This section traces a search for the biaxial strain in its plane at which the maximum zone-centre phonon frequency without LO shift of HfTeSe (single layer) equals 197.4 cm⁻¹, within 0.7 cm⁻¹, based on PBEsol calculations performed in GPAW. Calculations are available only at the following settings: 0, +0.75, +1.5 and +3 %.

At 0 %, the initial run returns 211.6 cm⁻¹. Starting from an end setting, the search obtained a value above the target, so only settings on the opposite side remain under consideration. Of these, +0.75 % is taken next and gives 208.1 cm⁻¹.

A straight line through the last two runs reaches the target at about +3.04 %. The nearest available setting is +3 %, which gives 197.7 cm⁻¹. This meets the target of 197.4 cm⁻¹ within the tolerance, which concludes the search after three runs.